Identifying a crystal with a given defect formation energy among oxygen vacancies in crystals that contain oxygen

Among 10 oxygen vacancies in crystals that contain oxygen, the crystal with a defect formation energy of 7.087 eV, within 0.100 eV, was searched for by calculating candidates individually with r2SCAN+D3(BJ) in the unnamed code.

The table below gives the maximum shift of a host atom of every candidate as known from previous calculations.

```
candidate  crystal structure                                               defect  max. shift of a host atom (Å)
ZnCdC2O6                 R-3                          O vacancy, cell of 39 atoms                           0.53
Si3SnO8                 Immm            O vacancy (site 2 of 3), cell of 47 atoms                           0.30
Al4SnO8                 C2/m           O vacancy (next to 4 Al), cell of 38 atoms                           0.23
SnPbO3                  Cmcm            O vacancy (site 2 of 2), cell of 29 atoms                           0.29
BaY2O4                spinel                          O vacancy, cell of 27 atoms                           0.11
GaBiO3                   R3c                          O vacancy, cell of 29 atoms                           0.53
LaYO3                    R32            O vacancy (site 1 of 2), cell of 39 atoms                           0.06
Ba2TiSnO6              Fm-3m                          O vacancy, cell of 29 atoms                           0.25
K3NbO8                 I-42m            O vacancy (3-fold site), cell of 23 atoms                           0.80
Ca2PtO4                 Pbam  O vacancy (next to 4 Ca and 1 Pt), cell of 27 atoms                           0.24
```

For oxygen vacancies in crystals that contain oxygen, previous calculations indicate that those with a larger maximum shift of a host atom mostly have a lower defect formation energy, and the next candidate was chosen on this basis. The first candidate, the O vacancy in Si3SnO8, gave a defect formation energy of 6.929 eV. To raise the value, a candidate with a smaller maximum shift of a host atom was selected. The O vacancy in SnPbO3, with 0.29 Å, gave 4.285 eV. Against expectation, the O vacancy in SnPbO3 took the value further from the target. The maximum shift of a host atom therefore does not determine the outcome on its own, and the search proceeded. Since the value was too low, the O vacancy in LaYO3 was calculated next, its maximum shift of a host atom of 0.06 Å being smaller. The result was 7.116 eV. This crystal thus satisfies the target of 7.087 eV and concludes the search.